**Minimum direct gap across crystals that contain sulfur: progress toward a match**

We have been working through 8 crystals that contain sulfur to find one with a minimum direct gap of 3.574 eV, within 0.100 eV, by calculating the minimum direct gap of each candidate in turn with HSE06+D3(BJ) in VASP 6.6.1. We took the crystal structures as relaxed earlier with LDA. We started from the known mean atomic mass of all candidates, given in the table below.

```
candidate            mean atomic mass (u)
Mg2Hg2Te2SeS (Pmm2)                   102
Ca2TeS (P-6m2)                         60
Zn2TeS (P3m1)                          73
Cd2TeS (P3m1)                          96
Cd8SeS7 (P3m1)                         75
Mg2TeS (P3m1)                          52
Cd2Hg2Te2SeS (Pmm2)                   124
ZnS (R3m)                              49
```

The selection was guided by the trend seen earlier for crystals that contain sulfur, in which a higher mean atomic mass mostly comes with a smaller minimum direct gap.

The first candidate was Cd2Hg2Te2SeS, whose minimum direct gap came out as 0.654 eV.

With the value below the target, we moved to Ca2TeS, whose mean atomic mass of 60 u is lower, and found 3.599 eV.

That matches the target of 3.574 eV, and the search was complete.